**Finding the share of Sr replaced by Mg that gives SrO (rock salt) a target density**

The aim was a density of 3.9 g/cm³ for SrO (rock salt), to within 0.1 g/cm³, by adjusting the share of Sr replaced by Mg. The calculations used r2SCAN in VASP 6.6.1. Please keep in mind that only 0, 25, 50 and 75 % can be computed. Intermediate settings are not accessible.

At 0 %, the calculation gives 5.0 g/cm³. Since the starting point was an extreme setting and the result was too high, the search can only move in one direction. The next candidate is 50 %, and it yields 4.3 g/cm³. A straight line through the last two runs reaches the target at about 79 %. The nearest available setting is 75 %, which gave 3.9 g/cm³. The result is within the tolerance, which ends the search after three runs.